# Selection of a crystal by formation energy from crystals that contain zinc

Which of 11 crystals that contain zinc had a formation energy of -0.265 eV/atom, to within 0.020 eV/atom, was determined by calculating one candidate at a time with PBE in GPAW. The mean atomic mass was already known for every candidate, as listed below.

\begin{tabular}{lrr}
\hline
candidate & structure & mean atomic mass (u) \\
\hline
Zn3CdTe3S & Pmm2 & 90.43 \\
Zn4Be2Cd3Hg3S12 & Cm & 66.80 \\
Zn2CdHgS4 & P-42m & 71.50 \\
MgZn2O3 & Cm & 33.84 \\
Zn3Pt3SiSn & Amm2 & 116.02 \\
Mn2ZnPt & P4/mmm & 92.58 \\
Zr3Zn4W3 & Amm2 & 108.67 \\
ZrZn2AuPd4 & R-3m & 105.58 \\
Li3ZnSn & R3m & 40.98 \\
Zn2InCuSe4 & I-42m & 78.13 \\
ZnNi & R-3m & 62.04 \\
\hline
\end{tabular}

Among crystals that contain zinc, a higher mean atomic mass had mostly gone with a higher formation energy in earlier results, and the candidates were chosen accordingly.

1. The search started with ZrZn2AuPd4, for which the result was -0.499 eV/atom.
2. The value lay below the target. Zn3Pt3SiSn, with a higher mean atomic mass of 116.02 u, was calculated next and gave -0.263 eV/atom.

The result matched the target of -0.265 eV/atom within the tolerance, so this crystal was the one sought.